Question: what strain along [001] under uniaxial stress gives ScAl2GaN4 (P4mm) a mean nearest-neighbour distance of 2.0137 Å, within 0.0020 Å? The runs below use PBEsol as implemented in VASP. Runs are available at -1, 0, +1 and +2 % and at no other settings.

At -1 %, the result is 1.9993 Å. The value so far is too low. Since stretching a crystal usually moves its atoms apart, I moved to +1 %, which gives 2.0249 Å. From a straight line through the last two points, the target lies at roughly +0.1 %. I use 0 % and get 2.0124 Å. It matches the target of 2.0137 Å within the tolerance. Search complete.